Finding the biaxial strain in the (010) plane that gives HfTiO4 (Pmn2_1) the wanted mean nearest-neighbour distance

We look for the biaxial strain in the (010) plane that brings the mean nearest-neighbour distance of HfTiO4 (Pmn2_1) to 1.906 Å, to within 0.001 Å, calculating with MACE-MPA-0 in MACE. The settings available for the runs were -3.6, -2.4, -1.2 and 0 %, and no others.

At -1.2 %, the first calculation gives 1.901 Å.

The value so far is too low. Since stretching a crystal usually moves its atoms apart, the next setting should lie on the side that corrects this, so we try 0 %, which gives 1.906 Å.

That is close enough to the target of 1.906 Å, and the search stops after two runs.